Among 12 crystals that contain ruthenium, one with a density of states near the Fermi level of 1.16 states/eV per atom, within 0.03 states/eV per atom, is sought. Candidates are calculated one at a time with PBEsol in GPAW.

Already available for each candidate is its mean atomic mass, as follows.

```
candidate	mean atomic mass (u)
CoRuSi2 (P2_1)	54
CuRuTeSe (R3m)	93
NiRuMo (C2/m)	85
TiCuRuW (P4mm)	99
Co2RuSi3 (P4/mmm)	51
TiTaCoRu (P4mm)	97
TiRuSi4 (R-3m)	44
NbCo3Ru2 (P3m1)	79
LaRu3Pb2 (P6/mmm)	143
PdRu (P4/mmm)	104
HfNbRuN3 (P3m1)	69
SrRu2P2 (I4/mmm)	70
```

Within crystals that contain ruthenium, mean atomic mass and density of states near the Fermi level mostly rise together in earlier results, with a higher mean atomic mass giving a higher density of states near the Fermi level. This guides which candidate comes next. Calculated first, PdRu gives a density of states near the Fermi level of 1.49 states/eV per atom. The result is too high. Next is NbCo3Ru2, whose mean atomic mass is lower at 79 u, and it gives 1.15 states/eV per atom. NbCo3Ru2 gives 1.15 states/eV per atom, close enough to 1.16 states/eV per atom, after two runs in all.